At which biaxial strain in the (001) plane does the volume per atom of SmB5C (P4mm) come to 9.69 Å³ within 0.02 Å³? This was determined from a series of SevenNet-l3i5 calculations performed with SevenNet. Runs are available at -0.5, 0, +0.5 and +1 % and at no other settings.

We began at 0 %, which yields 9.74 Å³.

Because stretching a crystal usually gives it more volume, a result that is too high points towards -0.5 %. The calculation at that setting gives 9.66 Å³. Neither -0.5 % nor 0 %, which are neighbours among the available settings, gives a result within the tolerance, although the target of 9.69 Å³ lies between the two. The closer is -0.5 %, at 9.66 Å³. A straight-line estimate between the two results places the target at approximately -0.31 %.